At which strain along [111] under uniaxial stress does the uniaxial stress of BaZrO3 (cubic perovskite) reach −2.27 GPa, within 0.20 GPa? We answer this with a series of rigid-ion Morse calculations in LAMMPS. Because the runs could be performed only at -1, -0.5, +0.5 and +1 %, the search for the wanted value is restricted to these settings.

A first calculation at −0.5 % gives −1.08 GPa. The value so far was too high. Because more stretching needs more tensile stress, the next run used −1 %, which gave −2.17 GPa. The result falls within the tolerance, which ends the search after two runs.